Using PBEsol in VASP, we calculate the ionisation energy of 12 films with (100) faces that contain selenium one after the other until one of them comes within 0.080 eV of 3.891 eV.

From earlier calculations, the mean nearest-neighbour distance of each candidate is already known. The values are listed below.

\begin{tabular}{lrrr}
\hline
candidate & crystal structure & film & mean nearest-neighbour distance (Å) \\
\hline
Zn3Se2S(100) & Cmc2\_1 & 11.7 Å & 2.3448 \\
CsRbSe(100) & P4/nmm & 11.5 Å & 3.4277 \\
Hg3Te2Se(100) & I-4m2 & 6.8 Å & 2.7064 \\
ZrSe2(100) & Pca2\_1 & 6.7 Å & 2.5442 \\
Zn5TeSe2S2(100) & Imm2 & 6.0 Å & 2.3543 \\
SnPb3Te2Se2(100) & C2/m & 21.6 Å & 3.0008 \\
SnPb2TeSe2(100) & Immm & 8.7 Å & 2.8582 \\
Cd5SeS4(100) & Imm2 & 6.2 Å & 2.4873 \\
Zn5Se4S(100) & I-4m2 & 4.0 Å & 2.3308 \\
Zn2TeSe(100) & Pmn2\_1 & 8.3 Å & 2.4459 \\
CsInSe3(100) & P2\_1/c & 8.0 Å & 2.7156 \\
AlInAg2Se4(100) & I-4 & 15.0 Å & 2.4535 \\
\hline
\end{tabular}

In films with (100) faces that contain selenium, as earlier results show, the ionisation energy mostly decreases as the mean nearest-neighbour distance becomes larger. This served as our guide in the search.

First we calculate CsInSe3(100) and obtain 4.708 eV. Since the value is too high, the next choice is SnPb3Te2Se2(100), with a larger mean nearest-neighbour distance of 3.0008 Å. Its result is 3.920 eV. This is the crystal we were looking for, so the search ends here.